The task is to find, among 11 crystals of space group C2/m that contain sulfur, a crystal with a density of 4.96 g/cm³, to within 0.20 g/cm³. Each candidate is calculated separately with LDA in SIESTA. The mean atomic mass needs no new calculation. Its values for all candidates are:

```
candidate	mean atomic mass (u)
Sn4TeSeS2	93.19
ZrHf2S6	71.17
V2NiS4	41.26
V3S4	40.15
W2Se3S	106.11
PtSnS4	73.67
W2TeS3	98.58
Sn2Pb3S5	101.93
TiTaSe2S2	75.15
ZrSnS4	56.36
TiSn3Se4S4	70.68
```

Earlier results for crystals of space group C2/m that contain sulfur show that those with a higher mean atomic mass mostly have a higher density. This guides the choice of the next candidate. First we calculate W2TeS3: the density is 8.69 g/cm³. We need a lower value and therefore a lower mean atomic mass. The next candidate, V2NiS4 (41.26 u), yields 4.95 g/cm³. This crystal meets the target of 4.96 g/cm³, and the search stops here.